# Search over strain along [100] under uniaxial stress for a chosen uniaxial stress of GaCuSe2 (I-42d)

Target: a uniaxial stress of -0.9 GPa for GaCuSe2 (I-42d), within 0.1 GPa. Setting varied: strain along [100] under uniaxial stress. Each run is calculated with r2SCAN+D3(BJ)-ATM in the unnamed code. The set of permitted settings is limited to -1.6, -0.8, +0.8 and +1.6 %.

The search starts at +0.8 %, where the result is 0.4 GPa. It is known that more stretching needs more tensile stress. As the value so far is too high, -0.8 % is the appropriate next setting. It yields -0.4 GPa. From the last two runs, a linear estimate places the target at about -1.80 %. At -1.6 %, the nearest setting available, the result is -0.9 GPa. The result matches the target -0.9 GPa within the tolerance, so no further runs are needed.